The band gap of SiO2 (P3_221) as a function of thickness of a film with (0001) faces

The aim is to find, by calculation with HSE06@PBE in GPAW 26.7.0, the thickness of a film with (0001) faces for which the band gap of SiO2 (P3_221) equals 5.69 eV within 0.01 eV. The crystal structures had been relaxed beforehand with PBEsol. Calculations are available at 7.3, 9.1, 10.9 and 12.7 Å and at no other settings.

At 9.1 Å, the starting point, the result is 5.65 eV. Too low as it stands, the result leaves open which direction to take, so a second calculation follows at 10.9 Å. It yields 5.69 eV. That is close enough to the target of 5.69 eV, so no further run is needed.